Which of 15 crystals with the antifluorite structure has a Fermi velocity of 13.6 ×10⁵ m/s, within 0.3 ×10⁵ m/s? We calculate the Fermi velocity one candidate at a time with LDA in VASP.

The table below lists the volume per atom of each candidate from earlier calculations.

| candidate | volume per atom (Å³) |
|---|---|
| Mg2Ni | 17.930 |
| Ga2Au | 18.254 |
| Hg2Sn | 26.347 |
| Mg2Cd | 23.642 |
| Zn2Si | 15.943 |
| Al2Ru | 16.062 |
| In2Cd | 25.362 |
| Ga2Pt | 16.936 |
| In2Au | 22.581 |
| In2Pt | 21.055 |
| Cd2Ge | 21.993 |
| V2Co | 13.310 |
| Pd2Si | 14.811 |
| Co2Si | 11.524 |
| Al2Cu | 15.287 |

We choose candidates using a trend from earlier results for crystals with the antifluorite structure: where the volume per atom is larger, the Fermi velocity is mostly higher. Our first calculation, for In2Pt, yields 11.5 ×10⁵ m/s. We need a higher result, so we take In2Cd, with a larger volume per atom of 25.362 Å³. The calculation gives 13.4 ×10⁵ m/s. The search therefore ends with this crystal as the one we are looking for.